To find the share of Si replaced by Sn for which the volume per atom of SiC (zinc blende) is 10.375 Å³ (within 0.300 Å³), I ran a series of PET-OMat-S+D3(BJ) calculations in UPET. Only 0, 25, 50, 75 and 100 % can be used as settings.

I started at 25 %, which gives 11.533 Å³. The value is too high. Since one run alone does not indicate the direction, I tried 50 % next and obtained 12.887 Å³. Drawing a straight line through the two most recent results puts the target at roughly 4 %. The nearest setting I can use is 0 %. It gives 10.256 Å³. This falls within the tolerance, which ends the search after three runs.

I summarize every run from this section in the following table, in the order in which it was made.

```
share replaced (%)  volume per atom (Å³)
25                                11.533
50                                12.887
0                                 10.256
```